**Control of the band gap of N (Pa-3) through the pressure**

This section finds the pressure that gives N (Pa-3) a band gap of 6.54 eV, within 0.05 eV. All runs used LDA as implemented in Quantum ESPRESSO 7.5. Before these calculations, the structures were relaxed with HSE06+D3. Only 0, 2, 4 and 8 GPa are available as settings for the runs.

The run at 0 GPa gives 7.10 eV. The result of the first run was too high. That run used a setting at the end of the range, so only one side was left to search. With 2 GPa, the value was 6.64 eV. We went further in the same direction, to 4 GPa. This gives 6.37 eV. The target of 6.54 eV lies between the results for 2 GPa and 4 GPa. These settings are neighbours. Neither result is within the tolerance, so the search ends without a match. The closest result, 6.64 eV, came from 2 GPa. Interpolating linearly between the two gives about 2.7 GPa.

We list the runs in the table below. They appear in the order in which they were made.

```
pressure (GPa)  band gap (eV)
0                        7.10
2                        6.64
4                        6.37
```